The strain along [110] under uniaxial stress at which TiN (rock salt) has a mean nearest-neighbour distance of 2.0862 Å (tolerance 0.0010 Å) is determined from a series of PBEsol calculations with the unnamed plane-wave code. Calculations are available only at -3.6, -2.4, -1.2 and 0 %.

At 0 %, the calculation yields 2.1020 Å. The result is too high. The next setting, -1.2 %, was taken on the side indicated by the fact that stretching a crystal usually moves its atoms apart. It gave 2.0937 Å.

A straight line through the last two runs reaches the target at about -2.3 %. The nearest available setting is -2.4 %, which gives 2.0858 Å. This satisfies the tolerance for the target value 2.0862 Å, and the search ends after three runs.